We search for the pressure that sets the density of ScGe2SbTe5 (P3m1) to 6.543 g/cm³ within 0.030 g/cm³. Each run uses LDA in CP2K. Calculations are available only at 0, 2, 4 and 6 GPa.

The first run, at 0 GPa, gives 6.302 g/cm³. The current result is too low. It is known that pressure raises the density. This points to 2 GPa, which yields 6.537 g/cm³. This agrees with the target within the tolerance, and the search ends.